My aim was to find the pressure for which the mean nearest-neighbour distance of Mg2Zn5O7 (R3m) comes to 1.941 Å with an accuracy of 0.003 Å. I did this with r2SCAN in VASP. I could only run the calculations at 0, 4, 8, 12 and 16 GPa.

I started at 0 GPa and got 1.972 Å. Because pressure usually brings the atoms closer together, and my value was too high, I tried 8 GPa next and obtained 1.940 Å. That is close enough to the target of 1.941 Å, and the search ended after two runs. From an interpolation between the runs, 1.941 Å itself would be reached at about 7.75 GPa.